# A target minimum direct gap among crystals of three elements

Here are 9 crystals of three elements. We want one whose minimum direct gap comes to 1.5 eV, within 0.1 eV. Candidates are calculated one after another with WC in GPAW. The crystal structures were relaxed beforehand with r2SCAN. Before any calculation, the mean atomic mass of every candidate is at hand:

```
candidate  structure  mean atomic mass (u)
K2PdCl4       P4/mmm                 46.63
RbNaH2        P4/mmm                 27.62
Rb2PtI6        Fm-3m                125.27
Na3GaF6        Fm-3m                 25.27
Ga2InP3       Cmc2_1                 57.86
ZnPb2O3         C2/m                 87.96
GeSn3O8         Pmmm                 46.40
GaAlN2        Pca2_1                 31.18
SrZn2As2       P-3m1                 73.64
```

Past calculations on crystals of three elements point to a trend. A higher mean atomic mass mostly comes with a smaller minimum direct gap. This guides the choice of candidates. The first candidate is Ga2InP3. Its minimum direct gap comes out at 1.1 eV. The result falls short. We turn to a crystal with a lower mean atomic mass: K2PdCl4, at 46.63 u. Its result is 1.5 eV. It lies within the tolerance, so this is the crystal that was sought. The search took two runs.